This search looks among 9 films with (110) faces that contain nitrogen for an ionisation energy of 5.89 eV, within 0.09 eV, calculating one candidate at a time with HSE06 in VASP. Structures used here come from an earlier relaxation with PBEsol. From earlier calculations, the band gap is known for every candidate:

<table>
<tr><th>candidate</th><th>crystal structure</th><th>film</th><th>band gap (eV)</th></tr>
<tr><td>InAlN2(110)</td><td>I-42d</td><td>6.6 Å</td><td>2.08</td></tr>
<tr><td>ScInN2(110)</td><td>P4/mmm</td><td>11.4 Å</td><td>0.91</td></tr>
<tr><td>InN(110)</td><td>zinc blende</td><td>7.1 Å</td><td>1.38</td></tr>
<tr><td>CdCN2(110)</td><td>I-42d</td><td>13.8 Å</td><td>3.42</td></tr>
<tr><td>AlN(110)</td><td>zinc blende</td><td>6.2 Å</td><td>3.72</td></tr>
<tr><td>Al5B2N7(110)</td><td>–</td><td>11 Å, B at the surface</td><td>2.48</td></tr>
<tr><td>Al5Ga2N7(110)</td><td>–</td><td>11 Å, Ga at the surface</td><td>3.70</td></tr>
<tr><td>GaN(110)</td><td>–</td><td>8 Å, Ga at the surface</td><td>0.24</td></tr>
<tr><td>YAl2N3(110)</td><td>Cmc2_1</td><td>15.0 Å</td><td>3.01</td></tr>
</table>

Among films with (110) faces that contain nitrogen, a larger band gap has mostly gone with a higher ionisation energy in earlier results. The search uses this as a guide. First, Al5B2N7(110) is calculated, giving 7.32 eV. Since the result is too high, ScInN2(110) is chosen for its smaller band gap (0.91 eV). It gives 4.17 eV. A straight line through the last two results puts the target at a band gap of about 1.77 eV. Of those left, InAlN2(110) comes nearest (2.08 eV), and it gives 5.97 eV. This matches the target of 5.89 eV within the tolerance, and after three runs the crystal sought has been found.